Locating the biaxial strain in the (10-10) plane at which MgCdS2 (R3m) attains a given in-plane stress

To establish the biaxial strain in the (10-10) plane that gives MgCdS2 (R3m) an in-plane stress of -1.21 GPa (tolerance 0.20 GPa), a series of MACE-MPA-0 calculations was performed with MACE. Runs are available at -3, -1.5, +1.5 and +3 % and at no other settings.

The first calculation, at +3 %, gave 2.21 GPa. It is known that more stretching needs more tensile stress. With the current value too high, the search moved to -1.5 %, where the result was -1.08 GPa. With this value inside the tolerance, the search was concluded.